Adjusting strain along [11-20] under uniaxial stress to reach a target maximum zone-centre phonon frequency without LO shift in AlN (wurtzite)

Calculations with PBE in Quantum ESPRESSO 7.5 are used to find at which strain along [11-20] under uniaxial stress the maximum zone-centre phonon frequency without LO shift of AlN (wurtzite) equals 710.62 cm⁻¹, within 0.70 cm⁻¹. Calculations are available only at -4.5, -3, -1.5 and 0 %.

A first run at 0 % yields 706.14 cm⁻¹. At the first setting, which lies at the edge of the range, the value was too low. The search continues on the only side left, with -1.5 %, and the result is 710.47 cm⁻¹. Since the value is now within the tolerance, no further runs are needed. The search took two runs in all.